At which share of Ga replaced by In does the density of AlGa2As2P (Pm) come to 4.653 g/cm³, within 0.020 g/cm³? We answer this with PET-MAD-S 1.6 calculations in UPET 0.3.1. Runs are available at 0, 25, 50, 75 and 100 % and at no other setting.

At 25 %, the first calculation yields 4.473 g/cm³.

The value lies below the target. With only one run, the direction is unclear, so a second run at 75 % follows and gives 4.651 g/cm³. This falls inside the tolerance, and no further run is needed.